Which of 11 crystals that contain indium has a bulk modulus of 24.04 GPa, to within 5.00 GPa? We calculate the bulk modulus for one candidate at a time, using PET-MAD-S 1.6+D3(BJ) in UPET 0.3.1. The table below lists, for each candidate, the mean nearest-neighbour distance obtained in earlier calculations.

| candidate | structure | mean nearest-neighbour distance (Å) |
|---|---|---|
| AgInTe2 | I-42d | 2.784 |
| Al4In3As2P5 | Cm | 2.418 |
| Al2InAs3 | I-4m2 | 2.481 |
| AlGa3In2P6 | C2 | 2.385 |
| In4TeSe2S | Cm | 2.629 |
| InTe | P-6m2 | 2.816 |
| In5As2P3 | R3m | 2.565 |
| ScAl2InN4 | R-3m | 2.113 |
| AlIn6As7 | R3m | 2.585 |
| InN | wurtzite | 2.153 |
| Ga3InS4 | P3m1 | 2.381 |

Earlier results for crystals that contain indium show that mean nearest-neighbour distance and bulk modulus mostly move in opposite directions, so that a larger mean nearest-neighbour distance tends to go with a smaller value of bulk modulus. We use this to guide the choice among the candidates.

1. First we calculate InN and obtain a bulk modulus of 142.78 GPa.
2. Since the result is too high, we choose AlIn6As7, whose mean nearest-neighbour distance of 2.585 Å is larger. The calculation gives 59.79 GPa.
3. The straight line through the two latest results meets the target at a mean nearest-neighbour distance of about 2.771 Å. Among the remaining crystals AgInTe2, with 2.784 Å, is closest, and its result is 42.75 GPa.
4. This is too high, so we turn to a crystal with a larger mean nearest-neighbour distance: InTe, whose mean nearest-neighbour distance is 2.816 Å. It gives 25.57 GPa.

With this result the search ends, since the crystal matches the target of 24.04 GPa.